Screening crystals of space group P4/mmm for a target bulk modulus

The aim of this numerical experiment is to find, among 15 crystals of space group P4/mmm, one whose bulk modulus is 61.94 GPa within 8.00 GPa. The bulk modulus is calculated with PET-MAD-S 1.6 in UPET, one candidate at a time. The following table lists the mean nearest-neighbour distance of each candidate, as known from earlier calculations.

\begin{tabular}{lr}
\hline
candidate & mean nearest-neighbour distance (Å) \\
\hline
TaNbRu6 & 2.74 \\
GaPb2SbO6 & 2.11 \\
Sc2AlN3 & 2.12 \\
NaLiCl2 & 2.70 \\
ZnSnSeS & 2.76 \\
SrCaPI & 3.07 \\
AlCdS2F & 2.26 \\
Cs2AgAsBr6 & 2.89 \\
Rb4HCl3 & 3.20 \\
TiAl6W & 2.68 \\
Al3CuRu2 & 2.55 \\
ScAlN2 & 2.15 \\
LaSc2S4Br & 2.59 \\
Cs2GeSnBr6 & 3.03 \\
NbSF2 & 2.12 \\
\hline
\end{tabular}

Earlier results for crystals of space group P4/mmm show that those with a larger mean nearest-neighbour distance mostly have a lower bulk modulus, and this guides the choice of the next candidate.

For ScAlN2, with which the search opens, the result is 216.00 GPa. Since the result lies above the target, we turn to a crystal with a larger mean nearest-neighbour distance, namely Cs2AgAsBr6 at 2.89 Å. It gives 23.91 GPa. By a straight line through the last two results, the target lies near a mean nearest-neighbour distance of 2.74 Å. TaNbRu6 comes closest among the rest (2.74 Å) and gives 240.85 GPa. From the last two results on a straight line, the target lies at about 2.86 Å in mean nearest-neighbour distance. The run on ZnSnSeS (2.76 Å) gives 63.74 GPa. This lies within the tolerance around the target of 61.94 GPa, so this crystal is the one sought, found after four runs.